Calculations with G0W0@LDA in ABINIT 10.8.3 are used to find a biaxial strain in the (001) plane for SrTiO3 (cubic perovskite). At that setting, the minimum direct gap should equal 3.568 eV within 0.010 eV. The structures used here come from an earlier relaxation with PBEsol. Only the settings 0, +1.5, +3 and +4.5 % can be computed. Values between them are not available.

We begin at +4.5 %. The result is 3.469 eV. The value from the first run is too low. That run used the outermost setting, so nothing lies further in that direction. We therefore turn to +1.5 %, and obtain 3.661 eV. A straight line through the two latest results suggests about +3.0 %. Since +3 % is the nearest setting, we run there. It gives 3.562 eV. The target is reached at +3 %, with 3.562 eV. In total, three runs were needed.

The following table summarises the runs. The order is that in which they were carried out.

| strain (%) | minimum direct gap (eV) |
|---|---|
| 4.5 | 3.469 |
| 1.5 | 3.661 |
| 3 | 3.562 |